## Reaching a target lattice parameter a in Al4GaBN6 (Cm) by adjusting the pressure

At what pressure does the lattice parameter a of Al4GaBN6 (Cm) come to 11.140 Å, within 0.008 Å? Calculations with PET-OMat-S in UPET 0.3.1 answer this. The available settings are limited to 0, 3, 6 and 9 GPa.

We start at 0 GPa and get 11.246 Å. Our current value is too high, and pressure usually shortens the lattice parameters. The search therefore moves to 6 GPa, which gives 11.141 Å. The result is close enough to the target, so we are done after two runs.